### Searching crystals that contain platinum for a target density

The aim was to identify which of 8 crystals that contain platinum had a density of 8.93 g/cm³ within 0.20 g/cm³. Candidates were calculated one after the other with MACE-MPA-0 in MACE 0.3.16. The mean atomic mass, already known for every candidate, is listed in the following table.

<table>
<tr><th>candidate</th><th>mean atomic mass (u)</th></tr>
<tr><td>FePt3 (P4/mmm)</td><td>160</td></tr>
<tr><td>Pt2Ru2Si3Ge (Pm)</td><td>94</td></tr>
<tr><td>Co4NiPdPt2O8 (C2/m)</td><td>57</td></tr>
<tr><td>Al2PtIr (Heusler)</td><td>110</td></tr>
<tr><td>NiPd4Pt3Si8 (Pm)</td><td>81</td></tr>
<tr><td>Ni3PtSi2Ge2 (Amm2)</td><td>72</td></tr>
<tr><td>Fe2Co3Pt3 (P4mm)</td><td>109</td></tr>
<tr><td>Co4PdPt2Rh (P2/m)</td><td>104</td></tr>
</table>

Among crystals that contain platinum, a higher mean atomic mass had mostly gone with a higher density in earlier results, and this was used to select the next candidate.

We began with Co4PdPt2Rh, which gave 12.88 g/cm³. To lower the result, we selected Ni3PtSi2Ge2, whose mean atomic mass of 72 u was lower, and obtained 8.97 g/cm³. This value fell within the tolerance, so the crystal was accepted and the search was concluded.